Finding a crystal with a given band gap among crystals of space group R3m

r2SCAN calculations in the unnamed plane-wave code, done one candidate at a time, are used to find which of 9 crystals of space group R3m has a band gap within 0.05 eV of 1.07 eV. The following table collects the formation energy of the candidates, as obtained in earlier calculations.

```
candidate  formation energy (eV/atom)
Zn5Cd2Te7                     -0.5443
Si3Ge5                         0.0123
Ta3AlNi8                      -0.2730
GaInCdO4                      -1.7234
Sc3HfIr8                      -0.7918
BaMgTi2O6                     -3.1401
Al5Sb3P2                      -0.3733
Si7Ge                          0.0047
ZnSiN2                        -0.6352
```

Earlier results for crystals of space group R3m show that those with a higher formation energy mostly have a smaller band gap, and we use this to guide the choice.

The first candidate is Zn5Cd2Te7, and its band gap comes out as 1.35 eV. The result is too high. Going to a higher formation energy leads us to Ta3AlNi8 (formation energy -0.2730 eV/atom), with a result of 0.00 eV. A linear estimate from the last two results places the target near a formation energy of -0.4880 eV/atom. The nearest remaining candidate is Al5Sb3P2 (-0.3733 eV/atom), which yields 0.77 eV. After three runs, we stop the search without having found the crystal we were looking for. The rule we followed, together with the values obtained so far, places the wanted formation energy between -0.5443 eV/atom and -0.3733 eV/atom. No candidate left on the list lies in that interval. The nearest value we obtained was 1.35 eV, for Zn5Cd2Te7.